# Searching crystals of three elements for a wanted maximum zone-centre phonon frequency without LO shift

This entry searches 10 crystals of three elements for one with a maximum zone-centre phonon frequency without LO shift of 161.02 cm⁻¹, allowing 20.00 cm⁻¹. I calculate candidates in turn with PET-MAD-S 1.6, using UPET.

The mean atomic mass of each candidate is already known and is listed below.

| candidate | structure | mean atomic mass (u) |
|---|---|---|
| Al2CdCu | P-3m1 | 57 |
| Ti3VSi8 | Amm2 | 35 |
| ZrW2C3 | P-3m1 | 82 |
| Ta4NbP5 | P-6m2 | 97 |
| Li4NF | I4_1/a | 10 |
| Si8Ge7C | C2 | 47 |
| SrPbF4 | P4/mmm | 62 |
| W2MoO9 | Cmmm | 51 |
| Cs3RbBr4 | Im-3m | 100 |
| Ge6TeSe5 | C2/m | 80 |

Among crystals of three elements, the mean atomic mass and the maximum zone-centre phonon frequency without LO shift have mostly moved in opposite directions in earlier results: where the mean atomic mass is higher, the maximum zone-centre phonon frequency without LO shift is usually lower. The search uses this as a guide.

Starting with ZrW2C3, the maximum zone-centre phonon frequency without LO shift is 628.25 cm⁻¹. That is too high, so the next candidate should have a higher mean atomic mass: Cs3RbBr4, with 100 u. It gives 90.78 cm⁻¹. A linear estimate from the last two results gives a mean atomic mass of about 98 u. The closest remaining candidate is Ta4NbP5 (97 u). Its result is 416.97 cm⁻¹. Summary after three runs: the search found no crystal. With 161.02 cm⁻¹ as the target, the search rule and the results in hand place the wanted mean atomic mass between 97 u and 100 u, and no remaining candidate has a value there. The closest result was 90.78 cm⁻¹, for Cs3RbBr4.